To find the biaxial strain in the (001) plane at which AlCl3 (C2/m) has a maximum zone-centre phonon frequency without LO shift of 445 cm⁻¹ (within 1 cm⁻¹), calculations were run with PBE+D3(BJ) using VASP 6.6.1. The data set contains runs for -0.75, 0, +0.75 and +1.5 %, and for no other settings.

Starting at 0 %, the calculation gives 441 cm⁻¹.

That is too low, but one result alone does not tell which way to move. So the next run is at +0.75 %, which gives 436 cm⁻¹.

Drawing a straight line through the last two results puts the target near -0.60 %. The closest setting that can be used is -0.75 %, and it gives 447 cm⁻¹.

No setting meets the tolerance. The target of 445 cm⁻¹ lies between the results for -0.75 % and 0 %, which are neighbouring settings, but neither result is close enough. The closest is -0.75 %, with 447 cm⁻¹. A straight line between the two results reaches 445 cm⁻¹ at about -0.50 %.